The search concerned Co4SnP (P-6m2): at which pressure would its volume per atom be 11.99 Å³, within 0.04 Å³? It was carried out with MACE-MPA-0 in MACE. Calculations could be performed at 0, 4, 8 and 16 GPa, and at these settings alone.

Starting at 16 GPa, the calculation gave 11.44 Å³. So far the result had been too low. It is known that pressure lowers the volume per atom. The search therefore moved to 8 GPa, and this gave 11.80 Å³. The last two runs, joined by a straight line, pointed to about 3.8 GPa. The next run was therefore made at 4 GPa, the nearest setting available, and gave 12.01 Å³. This result met the target of 11.99 Å³ within the tolerance, which ended the search after three runs.